## Looking through films that contain sodium for the required electron affinity

I have 12 films that contain sodium to choose from, and I want one with an electron affinity of 3.18 eV within 0.09 eV. I compute the electron affinity for one candidate at a time, with r2SCAN in VASP 6.6.1.

For each candidate, the band gap from earlier calculations is listed below.

| candidate | crystal structure | film | band gap (eV) |
|---|---|---|---|
| Na2S(111) | antifluorite | 15.1 Å | 3.015 |
| NaCdSb(010) | Pnma | 9.4 Å | 0.712 |
| KNaTe(001) | Pnma | 13.9 Å | 2.381 |
| NaBiS2(11-20) | R-3m | 8.1 Å | 2.177 |
| Na2LiRh3O6(010) | C2/m | 9.4 Å | 0.171 |
| Cs2NaInCl6(110) | Fm-3m | 7.4 Å | 3.897 |
| Na4ZnCdS4(001) | I222 | 5.4 Å | 2.816 |
| NaMoF6(001) | Fm-3m | 4.2 Å | 0.688 |
| NaAlSi(100) | P4/nmm | 12.3 Å | 0.166 |
| NaNO2(100) | Imm2 | 3.5 Å | 3.231 |
| Na4SeS(101) | P4/mmm | 3.8 Å | 2.734 |
| NaAlGe(100) | P4/nmm | 12.4 Å | 0.177 |

For films that contain sodium, the electron affinity is mostly smaller where the band gap is larger, according to earlier results. This guided my choice.

1. I started with Na2LiRh3O6(010). Its electron affinity comes out as 3.46 eV.
2. Since the result is too high, I moved to NaMoF6(001), whose band gap is larger at 0.688 eV. The result is 5.33 eV.
3. Against the rule of thumb, NaMoF6(001) took the result further from the target. The band gap is clearly not the only factor, and the search goes on. Since the result is too high, I moved to NaNO2(100), whose band gap is larger at 3.231 eV. The result is 2.83 eV.
4. Drawing a straight line through the two latest results suggests a band gap of roughly 2.875 eV. The closest remaining crystal is Na4ZnCdS4(001), at 2.816 eV, which yields 2.25 eV.
5. For Na4ZnCdS4(001) the value moved the wrong way, contrary to what the rule of thumb suggests. So the band gap does not decide everything, and I carry on. Since the result is too low, I moved to NaBiS2(11-20), whose band gap is smaller at 2.177 eV. The result is 2.76 eV.
6. The value is too low. So the next pick is NaCdSb(010), whose band gap is smaller, at 0.712 eV. It gives 3.22 eV.

With this result, I have found the crystal I was looking for, after six runs.